We searched for the biaxial strain in the (100) plane that gave LiRh3 (Imm2) an in-plane stress of 2.8 GPa, within 0.6 GPa. The calculations used PBE in VASP. We could run the calculations at -1.6, -0.8, +0.8 and +1.6 % and at no other settings.

At -0.8 %, the first run gave -2.9 GPa. We had a value that was too low. The physics was clear: more stretching needs more tensile stress. So +1.6 % came next. Its result was 5.4 GPa.

A straight line through the last two runs reached the target at about +0.85 %. The nearest available setting was +0.8 %. It gave 2.8 GPa. That met the tolerance. The search was over after three runs.